Among 11 crystals that contain chromium, one with a maximum instantaneous d-shell moment of 3.94 μB, within 0.06 μB, is sought. Each candidate gets a separate PBEsol+DMFT calculation in w2dynamics. Structures come from a prior relaxation with r2SCAN. The DMFT results are for the paramagnetic state at 600 K.

The maximum lasting d-shell moment of every candidate is known from earlier calculations:

| candidate | max. lasting moment of a d shell (μB) |
|---|---|
| Cr2Pd3Pt5 (Pm) | 3.751 |
| CrIr (P4/mmm) | 0.557 |
| Cr3W2N5 (P-6m2) | 1.729 |
| Cr3Si (Pm-3n) | 0.135 |
| MnCr3Co4Ge4 (C2/m) | 3.194 |
| RbCr5S8 (C2/m) | 3.068 |
| TaCrN (P4/nmm) | 0.017 |
| CrAg2O2 (P-3m1) | 2.890 |
| VCrB4 (Pmma) | 1.085 |
| Cr4GaIn (P4/nmm) | 0.952 |
| CrCo10W (Cm) | 0.569 |

The choice draws on earlier results for crystals that contain chromium: there, a larger maximum lasting d-shell moment usually comes with a larger maximum instantaneous d-shell moment.

Candidate one is MnCr3Co4Ge4, at 3.42 μB. This is too low, so the next candidate has a larger maximum lasting d-shell moment: Cr2Pd3Pt5, at 3.751 μB. It gives 3.95 μB. With this result, the crystal sought is found after two runs.